At which strain along [110] under uniaxial stress does the mean nearest-neighbour distance of CdTe (zinc blende) reach 2.8719 Å, within 0.0005 Å? Calculations with MACE-MPA-0 in MACE are used to answer this question. Calculations are available only at the following settings: -1.6, -0.8, 0, +0.8 and +1.6 %.

The first run, at 0 %, gives 2.8811 Å. It is well established that stretching a crystal usually moves its atoms apart. As the current result was too high, the setting -1.6 % was the sensible next choice, and it returned 2.8720 Å. This meets the target within the tolerance, and two runs were needed in all.